# Screening of crystals of the NiAs type for a target volume per atom

Of 13 crystals of the NiAs type, one is sought whose volume per atom comes to 23.20 Å³, within 0.70 Å³. Each candidate is calculated in turn with PBE+D3(BJ) in CP2K 2026.2.

For each candidate, the mean atomic mass is already available:

| candidate | mean atomic mass (u) |
|---|---|
| InP | 72.90 |
| CaSi | 34.08 |
| AlP | 28.98 |
| AuSn | 157.84 |
| InN | 64.41 |
| InSn | 116.76 |
| BiSb | 165.37 |
| CdSe | 95.69 |
| GaN | 41.87 |
| ZnSe | 72.18 |
| InTe | 121.21 |
| CdS | 72.23 |
| CuSn | 91.13 |

For crystals of the NiAs type, earlier results link a higher mean atomic mass to a larger volume per atom in most cases. The choice of the next candidate follows this trend. Starting with CdS, the result is 20.60 Å³. The result is too low. A crystal with a higher mean atomic mass follows, CdSe at 95.69 u, and gives 23.09 Å³. This is the crystal that was looked for, and the search stops here.